Sought: which of 9 crystals of space group C222 has a Debye temperature of 377.97 K, within 6.00 K. The Debye temperature is calculated with PBE in the unnamed code, one candidate at a time.

Earlier calculations give the following values of mean nearest-neighbour distance for the candidates.

```
candidate   mean nearest-neighbour distance (Å)
Ti3SnO8                                    1.95
Cd6TeSeS4                                  2.61
WMo2Sn6                                    2.91
In6AsP5                                    2.59
W2MoSn6                                    2.92
AlGa4InAs6                                 2.50
Zr3TiO8                                    2.02
Zr3HfO8                                    2.08
TiSn3O8                                    2.02
```

The choice was guided by earlier results for crystals of space group C222: where the mean nearest-neighbour distance is larger, the Debye temperature is mostly lower.

A first calculation, for Cd6TeSeS4, gives 197.39 K. Since the last value falls short of the target, a candidate with a smaller mean nearest-neighbour distance is chosen. Zr3TiO8 (2.02 Å) gives 429.54 K. From a straight line through the two latest results, a mean nearest-neighbour distance of about 2.15 Å is expected to meet the target. Zr3HfO8, with 2.08 Å, is nearest among the remaining ones. Result: 378.77 K. This crystal is the one sought, and the search ends.